This page records a search among 12 crystals of space group Pm for an effective electron mass of 0.17 mₑ (tolerance 0.01 mₑ). Calculations were done one by one with PBE in Quantum ESPRESSO.

Earlier calculations already give the band gap for all candidates. Here they are:

| candidate | band gap (eV) |
|---|---|
| YAl2BN4 | 1.938 |
| Ti2SnPb3O9 | 2.060 |
| Al3Ga3In2N8 | 1.052 |
| Rb3KCl2F2 | 4.654 |
| BaZn4Pb7S12 | 1.390 |
| AlIn5P6 | 0.744 |
| Mg2Zn3CdO6 | 1.235 |
| Hg5PbS6 | 0.305 |
| Y2AlGaIn2N6 | 1.237 |
| SiGeSn2O8 | 1.213 |
| BaCa7Zn4S12 | 2.325 |
| YScAl2N4 | 2.302 |

The choice follows a trend seen earlier among crystals of space group Pm, where a larger band gap mostly goes with a larger effective electron mass.

I started with Mg2Zn3CdO6, which gives 0.21 mₑ.

That is too high, so next is a crystal with a smaller band gap: Al3Ga3In2N8, with 1.052 eV. It gives 0.18 mₑ.

This is the crystal I was looking for, so the search ends here.